Among 10 crystals of space group I-4, one with an effective electron mass of 0.197 mₑ to within 0.020 mₑ is sought. Candidates are calculated one after another, using PBEsol in the unnamed code.

The candidates and their band gap, known from earlier calculations, are as follows.

| candidate | band gap (eV) |
|---|---|
| Cd4HgS5 | 0.68 |
| Cd2SiGeN4 | 1.31 |
| GaInCdTe4 | 0.93 |
| ZnCuAgGeS4 | 0.31 |
| GaAgSnS4 | 1.35 |
| LiH2N | 3.26 |
| Zn2GaPN4 | 2.43 |
| Mg4SiGeO8 | 3.76 |
| BeTeO4 | 2.78 |
| Cd4SiGeO8 | 1.36 |

For crystals of space group I-4, earlier results indicate that the effective electron mass is mostly larger where the band gap is larger. This trend is used to select the next candidate. The first candidate is Cd4HgS5, with a calculated effective electron mass of 0.083 mₑ. Since the value falls short of the target, the search moves to a larger band gap and takes GaAgSnS4 (1.35 eV). Its result is 0.203 mₑ. The result agrees with the target of 0.197 mₑ within the tolerance, and this crystal is therefore the one that was sought.